### A target minimum optical phonon frequency among crystals of two elements

The task is to find, among 8 crystals of two elements, a crystal with a minimum optical phonon frequency of 82.77 cm⁻¹, to within 3.00 cm⁻¹. Each candidate is calculated separately with PBEsol in VASP.

The table below lists the volume per atom of each candidate from earlier calculations.

\begin{tabular}{lrr}
\hline
candidate & structure & volume per atom (Å³) \\
\hline
Al4C3 & R-3m & 11.486 \\
LaNi2 & cubic Laves & 15.775 \\
Cr2In & I4/mmm & 14.096 \\
CdPt & WC type & 16.776 \\
B2S3 & P3\_121 & 17.446 \\
MgS2 & R-3m & 20.237 \\
TiS & NiAs type & 14.288 \\
SiGe2 & C2/m & 21.742 \\
\hline
\end{tabular}

For crystals of two elements, earlier results link a larger volume per atom to a lower minimum optical phonon frequency in most cases. The choice of candidates follows this rule.

We start with LaNi2 and obtain a minimum optical phonon frequency of 103.80 cm⁻¹.

The value is too high. CdPt, with a larger volume per atom of 16.776 Å³, comes next and gives 83.62 cm⁻¹.

The search ends with this crystal, which meets the target after two runs.